Finding the share of Cd replaced by Mg that gives ZnCdO2 (P3m1) a chosen volume per atom

Which share of Cd replaced by Mg gives ZnCdO2 (P3m1) a volume per atom of 13.959 Å³? A deviation of up to 0.100 Å³ is accepted. The volume per atom is calculated with PBEsol in VASP 6.6.1. The available settings are 0, 33.3, 66.7 and 100 %. No others can be computed.

Start at 100 %. This gives 11.856 Å³. The result is too low, and the first run sat at the edge of the range. So only one direction is left. Running 66.7 % gives 12.487 Å³. That is closer, yet still short of the target. So we continue to 33.3 % and get 13.209 Å³. The value moved toward the target but did not reach it. A run further on, at 0 %, gives 13.939 Å³. This is within the tolerance. The search ends.

The runs, in the order they were carried out, are collected here.

```
share replaced (%)  volume per atom (Å³)
100                               11.856
66.7                              12.487
33.3                              13.209
0                                 13.939
```